The goal is the pressure at which Mo4Te4Se3S (Cm) has a band gap of 0.57 eV, to within 0.03 eV. Each run uses r2SCAN+rVV10 in VASP. Calculations can be done for 0, 2, 4, 6 and 8 GPa and for no other setting.

A first calculation at 0 GPa gives 0.65 eV.

The result is too high, and the first run sat at the edge of the range. So only one direction is left. Running 2 GPa gives 0.52 eV. No available setting works. The results for 0 GPa and 2 GPa straddle the target of 0.57 eV, yet neither is within the tolerance. We report 2 GPa, which gives 0.52 eV. A linear estimate places the target at about 1.2 GPa.